## Search over biaxial strain in the (0001) plane for a chosen volume per atom of ZnCd2HgS4 (P3m1)

A volume per atom of 24.2 Å³, within 0.1 Å³, is targeted for ZnCd2HgS4 (P3m1) by varying the biaxial strain in the (0001) plane. All runs were made in GPAW with PBE. It should be kept in mind that calculations are possible at -1.6, -0.8, 0, +0.8 and +1.6 % and at no other settings.

A first calculation was made at 0 %, giving 24.7 Å³. The value so far is too high. Since stretching a crystal usually gives it more volume, the next run uses −1.6 %, which gives 24.2 Å³. With this, the tolerance is satisfied and the search was stopped.